### AlBAsN (P-6m2): the share of Al replaced by Ga at which a target volume per atom is reached

The question is at which share of Al replaced by Ga the volume per atom of AlBAsN (P-6m2) reaches 15.13 Å³, within 0.04 Å³. It is answered by PBE+D3(BJ) calculations in VASP. Runs can be performed at the following settings only: 0, 25, 50, 75 and 100 %.

A first run at 75 % gives 15.56 Å³.

The value is too high. Since the direction is not yet known, 50 % is tried next, and 15.35 Å³ is obtained.

The linear estimate from the last two runs is about 24 %. At 25 %, the closest setting available, 15.14 Å³ is obtained.

Since the tolerance is satisfied, the search stops at this point, after three runs.